Which of 9 crystals that contain bismuth has a band gap of 1.581 eV, within 0.090 eV? I calculate the band gap with PBE0@PBE in GPAW, one candidate at a time. The geometries come from a prior relaxation carried out with PBE.

I start from the known mean atomic mass of the candidates, listed here.

| candidate | mean atomic mass (u) |
|---|---|
| KHf2BiO6 (Pmm2) | 70.1 |
| TaPb2BiO6 (Amm2) | 90.0 |
| LaAl2BiO6 (R32) | 49.8 |
| CsLi6BiO6 (R-3m) | 34.3 |
| KBiO2 (R-3m) | 70.0 |
| BiS2 (C2/m) | 91.0 |
| Bi2TeS2 (I4_1md) | 121.9 |
| CsBiO2 (R-3m) | 93.5 |
| CaMg2Bi2 (P-3m1) | 101.3 |

Earlier results for crystals that contain bismuth show that those with a higher mean atomic mass mostly have a smaller value of band gap. I use this to choose the next candidate.

The first candidate is CsBiO2, with a band gap of 2.370 eV. The result is above the target. Next is CaMg2Bi2, with a higher mean atomic mass of 101.3 u, which gives 1.573 eV. This crystal meets the target, and I end the search.